### The mean nearest-neighbour distance of SnO2 (rutile) as a function of strain along [100] under uniaxial stress

For SnO2 (rutile), the strain along [100] under uniaxial stress is sought at which the mean nearest-neighbour distance equals 2.065 Å to within 0.001 Å. The calculations employ PBEsol and were run in GPAW. Runs are possible at -1.5, -0.75, 0, +0.75 and +1.5 % and at no other settings.

The initial run was made at 0 % and produced 2.062 Å.

It is established that stretching a crystal usually moves its atoms apart. Given that the value so far is too low, the next setting to examine is +0.75 %, and its result is 2.065 Å. This lies within the tolerance of the target, and the search is concluded after two runs.